We look for the share of Ga replaced by Al at which InGaZnO4 (R3m) has a band gap of 1.723 eV, within 0.050 eV. The runs use PBE+D3 in SIESTA 5.4.2. Geometries were taken from an earlier relaxation with PBE. The search is limited to 0, 33.3, 66.7 and 100 %. Runs at other settings are not possible.

At 0 %, the first run gives 1.185 eV. After a first run at the end of the range that came out too low, only one direction is left. 33.3 % gives 1.413 eV.

The linear estimate is about 79 %. We use 66.7 %, the nearest setting, and obtain 1.627 eV. That is closer, but not there yet. Going further, to 100 %, gives 1.864 eV. We found no setting within the tolerance. The target of 1.723 eV lies between the values for 66.7 % and 100 %. Of these, 66.7 % is closer, at 1.627 eV. Interpolating between the two gives roughly 80 %.